Using r2SCAN in VASP, we search 10 films that contain cadmium for one with an ionisation energy of 3.821 eV, allowing a deviation of 0.100 eV. Candidates are calculated one at a time. From earlier calculations, the candidates have the following values of mean nearest-neighbour distance.

| candidate | crystal structure | film | mean nearest-neighbour distance (Å) |
|---|---|---|---|
| ZnCdHgTe3(010) | Imm2 | 6.7 Å | 2.7140 |
| Cd5Te4Se(100) | I-4m2 | 6.8 Å | 2.7439 |
| Cd4TeSeS2(010) | Cm | 4.3 Å | 2.5228 |
| MgZn2CdS4(010) | Cm | 9.8 Å | 2.3397 |
| BaCd2P2(10-11) | P-3m1 | 10.3 Å | 2.7417 |
| CdPbSeS(10-10) | P6_3mc | 7.1 Å | 2.6396 |
| CdSb(010) | Pbca | 8.3 Å | 2.7995 |
| Cd4HgS5(11-20) | R3m | 4.1 Å | 2.4647 |
| CdHgS2(110) | Pmn2_1 | 14.6 Å | 2.4968 |
| BaCdSbF(100) | P4/nmm | 4.6 Å | 2.6688 |

The choice of candidate is guided by earlier results for films that contain cadmium, in which a larger mean nearest-neighbour distance mostly came with a lower ionisation energy. The first candidate is MgZn2CdS4(010), with an ionisation energy of 6.420 eV. Since the result is above the target, we look for a larger mean nearest-neighbour distance. BaCd2P2(10-11), at 2.7417 Å, gives 3.756 eV. The search ends here, as this crystal matches what we were looking for.